Here the goal is a density of 7.3 g/cm³, to within 0.2 g/cm³, and the candidates are 12 crystals of space group R-3m. Using rev-vdW-DF2 in Quantum ESPRESSO 7.5, we calculate them one at a time. The table below gives the mean atomic mass, which is known for all candidates:

```
candidate  mean atomic mass (u)
GePbI2Br2                 115.6
P                          31.0
Sc2GeTe4                   96.1
AlS                        29.5
ZrNCl                      46.9
In2GeTe4                  116.1
SnPbBr4                   107.6
Ga2Te2Se                   94.7
MgCl2                      31.7
SnSb2Te4                  124.7
Bi2TeSe2                  140.7
PbBr2                     122.3
```

Earlier results for crystals of space group R-3m offer a useful guide: those with a higher mean atomic mass mostly have a higher density as well.

Our first calculation, for In2GeTe4, gives 6.4 g/cm³. The result is below the target, so we turn to a crystal with a higher mean atomic mass, namely Bi2TeSe2 (140.7 u), which gives 7.6 g/cm³. The last two results, joined by a straight line, reach the target at a mean atomic mass of about 134.5 u. Among the remaining crystals, SnSb2Te4 is nearest with 124.7 u, giving 6.4 g/cm³. So the search closes without a find. To reach the target of 7.3 g/cm³, the guiding rule and the numbers gathered so far call for a mean atomic mass between 124.7 u and 140.7 u. None of the candidates left to try sits there, and the nearest value we saw was 7.6 g/cm³, for Bi2TeSe2.